The question here is at which share of Se replaced by S the volume per atom of InSe (C2/m) comes to 23.50 Å³, to within 0.20 Å³. Calculations with rev-vdW-DF2 in VASP 6.6.1 are used to find it. Calculations can be run only at the settings 0, 25, 50, 75 and 100 %.

We begin at 0 %, which gives 26.68 Å³. Too high at the first, end-of-range setting. That leaves settings on one side only. The next, 50 %, gives 25.29 Å³. The last step went the right way but not far enough, so we go further, to 75 %. This gives 24.50 Å³. Since the last step went the right way without going far enough, we take 100 %, further along. It yields 23.61 Å³. Since this falls within the tolerance, the search ends after four runs.